Finding the pressure that gives C (diamond) a chosen change in volume per atom

My aim was to find the pressure for which the change in volume per atom of C (diamond) comes to -0.45 % with an accuracy of 0.07 %. I did this with PET-OMat-S in UPET. My calculations are limited to the settings 2, 4, 6 and 8 GPa.

The first calculation was at 8 GPa, and the result was -1.81 %. I began with the extreme setting, but the value it gave was too low. All remaining settings lay on one side of it. With 4 GPa I obtained -0.92 %. I drew a straight line through my last two results, which crosses the target near 1.9 GPa. The nearest setting available was 2 GPa, giving -0.47 %. That is close enough to the target of -0.45 %, and the search ended after three runs.